This search goes through 10 crystals of 5 elements for an effective hole mass of 0.552 mₑ, within 0.030 mₑ. PBE calculations in VASP treat one candidate at a time.

Each candidate's band gap is already known from earlier calculations, as listed below.

| candidate | band gap (eV) |
|---|---|
| MgSn2Pb2Te2Se3 (Cm) | 0.4 |
| Na4MgTe2BrCl (I4mm) | 0.6 |
| BaSrZn2N2F2 (P2_1/m) | 1.4 |
| Al2Ga3Sb2As2P (Cm) | 0.3 |
| MgZn2CdTe3Se (Pm) | 0.9 |
| KLiNbBiO6 (R3) | 0.8 |
| Cs2SnPbICl5 (Pmmm) | 1.2 |
| LaScTiSnO6 (F-43m) | 2.4 |
| Al3GaIn2P3N3 (Cm) | 0.8 |
| CsRbCa2Y2Te6 (C2/m) | 1.4 |

Among crystals of 5 elements, a larger band gap has mostly gone with a larger effective hole mass in earlier results. The choice follows this trend. MgSn2Pb2Te2Se3 comes first. Its effective hole mass is 0.145 mₑ. Below the target. KLiNbBiO6 has a larger band gap, 0.8 eV, and gives 2.431 mₑ. A linear estimate from the last two results gives a band gap of about 0.5 eV. The closest remaining candidate is Na4MgTe2BrCl, with 0.6 eV. It gives 0.536 mₑ. A match. Search finished after three runs.